## Finding the biaxial strain in the (100) plane that brings Ti2Mo2CN (Imm2) to a chosen in-plane stress

This search asks which biaxial strain in the (100) plane gives Ti2Mo2CN (Imm2) an in-plane stress of −4.8 GPa, to within 0.7 GPa. Each step is a PET-OMat-S calculation in UPET 0.3.1. Each candidate setting must come from this list: -1.6, -0.8, +0.8 and +1.6 %.

At −0.8 %, the calculation returns −3.3 GPa.

The current value is too high. It is known that more stretching needs more tensile stress, so the search shifts to −1.6 % and finds −6.9 GPa.

The target of −4.8 GPa falls in the gap between neighbouring settings −1.6 % and −0.8 %, and both results miss it by more than the tolerance. The search therefore settles on the nearer one, −0.8 %, with −3.3 GPa, and notes that a straight line between the two results meets the target at about −1.13 %.